Target: band gap of 3.659 eV for Mg4SiGeO8 (P3m1), within 0.010 eV. Setting to vary: biaxial strain in the (0001) plane. Calculations with PBEsol in GPAW. Relaxation was done separately, with PBE. Settings are limited to -1.5, 0, +1.5 and +3 %. Other values cannot be run.

Initial setting -1.5 %. Got 3.821 eV.

Too high at the first run, which sat at the edge of the settings. So we can only go one way. The next run uses +1.5 %. Result: 3.665 eV.

This is within the tolerance of the target. The search ends.